Selection among crystals that contain carbon by volume per atom

We sought, among 12 crystals that contain carbon, one with a volume per atom of 16.04 Å³, within 0.30 Å³. The volume per atom was calculated for one candidate at a time, using HISS in the unnamed plane-wave code. Each candidate's mean atomic mass, known in advance, appears in the table below.

```
candidate  structure  mean atomic mass (u)
Lu2C            R-3m                   121
HfTa2SiC4       P3m1                    77
Hf3C2N        I4/mmm                    96
HfTi2C3         Immm                    52
ZrNb2CN2      I4/mmm                    53
VC         rock salt                    31
SiC             P3m1                    20
Ti3C2N        I4/mmm                    30
TiNb2CN2      I4/mmm                    46
ZrTa2SiC4       P3m1                    66
Hf3TaSiC        Aem2                   126
Zr3C2N        I4/mmm                    52
```

In earlier results for crystals that contain carbon, those with a higher mean atomic mass were mostly found to have a larger volume per atom, and the candidates were selected accordingly.

For ZrTa2SiC4, the first candidate, the calculated volume per atom is 13.45 Å³. The result falls short of the target. Moving to a higher mean atomic mass, we calculated HfTa2SiC4 (77 u) and obtained 13.36 Å³. Contrary to expectation, HfTa2SiC4 brought the result further away. Other factors besides the mean atomic mass play a role, and the search goes on. Next, Hf3C2N was chosen for its higher mean atomic mass of 96 u, since the previous value was too low. It yields 12.11 Å³. Against the expected trend, Hf3C2N moved the result further from the target. Since the mean atomic mass does not account for everything, we continued. Being too low, the value calls for a higher mean atomic mass. For Hf3TaSiC, with 126 u, the result is 15.92 Å³. With this result within the tolerance, the crystal meets the target of 16.04 Å³, and no further candidates were examined.